SiSn (Pmma): finding the thickness of a hydrogen-capped film with (100) faces that gives a target band gap

At which thickness of a hydrogen-capped film with (100) faces does the band gap of SiSn (Pmma) come to 1.7 eV, within 0.1 eV? This is determined here by calculations with PBE, carried out in GPAW. Only the settings 4.2, 6.3, 8.4 and 10.5 Å were available for the runs.

A first calculation at 6.3 Å returns 1.3 eV. As the result is too low and the direction of change is not yet known, we try 8.4 Å next and obtain 1.1 eV. The last step went the wrong way, so the next run is at 4.2 Å, on the other side. It gives 1.7 eV. The value is close enough to the target, and the search ends after three runs.